# Determination of the pressure at which LaAlO3 (cubic perovskite) attains a specified band gap

At what pressure does the band gap of LaAlO3 (cubic perovskite) reach 5.13 eV, within 0.01 eV? Calculations with HSE06@PBE in GPAW are used to answer this. Structural relaxation had been carried out earlier with PBE. Calculations are available at the following settings only: 0, 3, 6, 9 and 12 GPa.

Starting at 0 GPa, one obtains 5.10 eV.

The search began at the end of the range. That first value was too low. So the remaining settings all lie on one side. Next comes 6 GPa, which gives 5.16 eV.

A straight line through the last two runs reaches the target at about 3.0 GPa. The nearest available setting, 3 GPa, gives 5.13 eV.

That result lies within the tolerance, and the search is complete.